## Pressure required for a given lattice parameter c of AlGa3B2N6 (Cm)

This section determines the pressure for which the lattice parameter c of AlGa3B2N6 (Cm) is 6.884 Å within 0.004 Å. All runs use LDA in CP2K 2026.2. Runs are available at 0, 2.5, 5 and 10 GPa and at no intermediate or further settings.

Starting at 0 GPa, the calculated value is 6.966 Å.
So far the result is too high. From physics, pressure usually shortens the lattice parameters. Accordingly, 5 GPa was run next, and it gave 6.925 Å.
The straight line through the two most recent results crosses the target at about 10.0 GPa. At 10 GPa, the nearest setting available, the result is 6.887 Å.
The result is within the tolerance, which ends the search. In total, three runs were needed.